Which of 10 crystals of four elements has a mean nearest-neighbour distance of 2.69 Å, within 0.03 Å? The mean nearest-neighbour distance is calculated for one candidate at a time, with PBE in GPAW 26.7.0.

For all candidates, the mean atomic mass is known beforehand. The values are listed below.

| candidate | structure | mean atomic mass (u) |
|---|---|---|
| MnCoNiPd | Pmmm | 69.75 |
| TiTaNbC3 | I4mm | 59.63 |
| CsKTaCl6 | F-43m | 62.85 |
| Cs3NbAl2C3 | P-62m | 64.63 |
| Sc2GeTe2S2 | Imm2 | 68.84 |
| Zn4TeSe2O | P-42m | 70.38 |
| In2SnTe2S2 | I-4m2 | 95.38 |
| SiGeN2O | P2_1 | 28.95 |
| AuSn2AsO6 | Pmm2 | 60.53 |
| Li2Zn2AsP | R3m | 41.76 |

In the earlier results for crystals of four elements, the mean nearest-neighbour distance was mostly larger for crystals whose mean atomic mass is higher. This trend guided the order in which candidates were examined.

The search begins with Li2Zn2AsP, which gives 2.51 Å. Since the value is too low, a candidate with a higher mean atomic mass is chosen. TiTaNbC3 (59.63 u) gives 2.18 Å. Against expectation, TiTaNbC3 gives a value further from the target. The mean atomic mass thus does not account for everything, and further candidates are calculated. Since the value is too low, a candidate with a higher mean atomic mass is chosen. In2SnTe2S2 (95.38 u) gives 2.71 Å. The target 2.69 Å is thereby met, so this crystal was taken as the one looked for.